Locating the pressure at which Si3Ge (P3m1) attains a given lattice parameter a

The aim was to find the pressure for which Si3Ge (P3m1) has a lattice parameter a of 3.874 Å, to a tolerance of 0.001 Å. Calculations were carried out with Tersoff in LAMMPS. Runs are available at 0, 0.5, 1 and 2 GPa and at no other settings.

The first run was performed at 2 GPa and gave 3.853 Å. It is known that pressure usually shortens the lattice parameters. With the current value too low, the search moved to 1 GPa, where the result was 3.866 Å. From a linear estimate through the last two runs, the target should be reached at roughly 0.38 GPa. At 0.5 GPa, the closest accessible setting, the value was 3.873 Å. With this value inside the tolerance, the search was concluded.

The runs set out above are listed again below, in the order in which they were completed.

```
pressure (GPa)  a (Å)
2               3.853
1               3.866
0.5             3.873
```